Search over biaxial strain in the (001) plane for a target minimum direct gap of Mg3Zn3Se5S (Cm)

Goal: a minimum direct gap of 1.55 eV (tolerance 0.01 eV) for Mg3Zn3Se5S (Cm), by adjusting the biaxial strain in the (001) plane. Method: PBE in VASP 6.6.1. Only the settings 0, +0.75, +1.5 and +2.25 % are open to me for calculations.

Starting point: 0 %, result 1.62 eV. I started at the end of the available range and got a value that was too high. That leaves only the settings on one side, and I continued with +1.5 %, which gave 1.46 eV.

A straight line through the last two runs reaches the target at about +0.66 %. The nearest available setting is +0.75 %, which gave 1.55 eV. The result lies within the tolerance of the target, so no further runs are needed.